### Searching among crystals that contain germanium for a wanted minimum direct gap

Which of 10 crystals that contain germanium has a minimum direct gap of 0.99 eV, within 0.05 eV? We calculate the minimum direct gap with LDA in VASP, one candidate at a time. Before these calculations, the crystal structures had been relaxed with a different method, rVV10. Before starting, it helps to list what we already know: the mean atomic mass of every candidate.

| candidate | structure | mean atomic mass (u) |
|---|---|---|
| Ge4Sn4Te9S3 | P1 | 100 |
| Sc2Ge2Se5 | P-3m1 | 70 |
| Sc2Ge2Te5 | P-3m1 | 97 |
| GePbO2 | P4/nmm | 78 |
| ZnGeO2 | P2_1/m | 43 |
| Ge3Sn5O8 | Cm | 59 |
| GeSnO2 | Cmc2_1 | 56 |
| GeSb2Te2S2 | R3m | 91 |
| GeSe | Pnma | 76 |
| Ge2Sb2Te5 | P-3m1 | 114 |

A useful pattern from earlier results: among crystals that contain germanium, a higher mean atomic mass mostly comes with a smaller minimum direct gap. We will use this as a guide.

Our first calculation is for ZnGeO2, with a result of 1.54 eV. The result is above the target. Following the rule of thumb, we move to a higher mean atomic mass and choose Sc2Ge2Se5 (70 u), which gives 0.75 eV. A linear estimate from the last two results suggests a mean atomic mass of about 62 u. Among the crystals still left, Ge3Sn5O8 is nearest, at 59 u. Its result is 1.40 eV. The search is now finished, and it has not found the crystal we were after. From the rule behind the search and the values computed so far, the mean atomic mass should fall between 59 u and 70 u. Checking the remaining candidates shows that none of them is in this range. The nearest result came from Sc2Ge2Se5, at 0.75 eV.